Finding the biaxial strain in the (110) plane at which BaTiO3 (cubic perovskite) reaches the wanted mean nearest-neighbour distance

I search for the biaxial strain in the (110) plane that gives BaTiO3 (cubic perovskite) a mean nearest-neighbour distance of 2.1348 Å, within 0.0030 Å. The runs use PBEsol in VASP. The available runs cover -4.5, -3, -1.5 and 0 %, with nothing in between.

At 0 %, the first run comes out at 2.1572 Å. The value so far is too high. Since stretching a crystal usually moves its atoms apart, I move to −3 %, which gives 2.1120 Å. From the last two runs, a linear estimate gives about −1.5 %. The nearest available setting is −1.5 %, and there I get 2.1344 Å. It falls within the tolerance, which ends the search after three runs.